## Matching a wanted density across crystals with the wurtzite structure

The task is to find, among 8 crystals with the wurtzite structure, a crystal whose density is 5.850 g/cm³ within 0.100 g/cm³. Each candidate is calculated in turn with PBEsol+D3, using GPAW 26.7.0.

For all candidates, the mean atomic mass is known in advance:

| candidate | mean atomic mass (u) |
|---|---|
| ZnO | 41 |
| ZnS | 49 |
| MgS | 28 |
| SiC | 20 |
| BN | 12 |
| GaN | 42 |
| CdSe | 96 |
| InP | 73 |

Earlier results hold a useful trend for crystals with the wurtzite structure. Their densities mostly rise with their mean atomic masses, so a higher mean atomic mass points to a higher density, and this guides the choice.

The calculation for GaN, the first candidate, gives 5.962 g/cm³. Above the target: the next choice is ZnO, with a lower mean atomic mass of 41 u, giving 5.795 g/cm³. That meets the tolerance. The search ends here after two runs.